The question here is what biaxial strain in the (0001) plane brings the minimum direct gap of Y2ScInN4 (R3m) to 1.405 eV, within 0.020 eV. Runs with PBE in VASP are used to find it. The settings covered by the runs are -4.5, -3, -1.5 and 0 %. No other settings can be checked with this data.

A first run is made at 0 %. It gives 1.526 eV. The first run used a setting at one end of the available range, and its value came out too high. Only settings on one side of it remain, so the next run uses −3 %. It gives 1.259 eV. A linear estimate from the last two runs gives about −1.4 %. The next run is therefore at −1.5 %, the nearest available setting, and the result is 1.399 eV. The result is within the tolerance, so the search stops here.

The following table gives each of these runs in turn, in the same order as they were carried out.

<table>
<tr><th>strain (%)</th><th>minimum direct gap (eV)</th></tr>
<tr><td>0</td><td>1.526</td></tr>
<tr><td>−3</td><td>1.259</td></tr>
<tr><td>−1.5</td><td>1.399</td></tr>
</table>